Using PET-OMAD-S in UPET, I look for the biaxial strain in the (001) plane at which Cu (fcc) reaches a density of 9.38 g/cm³, within 0.01 g/cm³. Runs are available at -1, 0, +1 and +2 % and at no other settings.

My first run is at 0 %. It gives 9.32 g/cm³. Result so far: too low. It is known that stretching a crystal usually lowers its density, which points to -1 %. That run gives 9.38 g/cm³. It matches the target of 9.38 g/cm³ within the tolerance. Search complete.